Finding the biaxial strain in the (001) plane at which Si5SnC6 (Pm) attains a target mean nearest-neighbour distance

Calculations with VASP 6.6.1 at the PBEsol level were used to find the biaxial strain in the (001) plane for which the mean nearest-neighbour distance of Si5SnC6 (Pm) lies within 0.0010 Å of 1.9063 Å. I could run the calculations only at the following settings: -1.5, -0.75, 0, +0.75 and +1.5 %.

My first calculation was made at 0 % and gave 1.8979 Å. The last result was too low, and because stretching a crystal usually moves its atoms apart, the following run used +1.5 %. It returned 1.9061 Å. Since this value lies within the tolerance, no further runs were needed, and the search took two runs in total.